Locating the pressure at which TaNbO5 (P2_1/m) reaches a target lattice parameter c

This section determines the pressure that gives TaNbO5 (P2_1/m) a lattice parameter c of 12.86 Å, within 0.01 Å, from PBEsol calculations in the unnamed code. The available settings are limited to 0, 4, 8 and 16 GPa.

At 0 GPa, the first calculation yields 12.93 Å. The current value is too high. Since pressure usually shortens the lattice parameters, the next run uses 4 GPa and gives 12.86 Å. The search therefore ends after two runs, since the result falls within the tolerance.